## How the maximum atomic spin moment of Mn3Zn4Fe (P4/mmm) depends on biaxial strain in the (001) plane: status of the search

This part concerns Mn3Zn4Fe (P4/mmm). Using PBEsol calculations in SIESTA, I search for the biaxial strain in the (001) plane at which its maximum atomic spin moment is 2.94 μB, give or take 0.01 μB. My runs are restricted to 0, +1, +2 and +3 %.

My first calculation was at 0 %. The result is 2.90 μB. First run: extreme setting, value too low. Remaining settings lie on one side. Run at +1 % gives 2.93 μB. This result lies within the tolerance, and I ended the search at this point.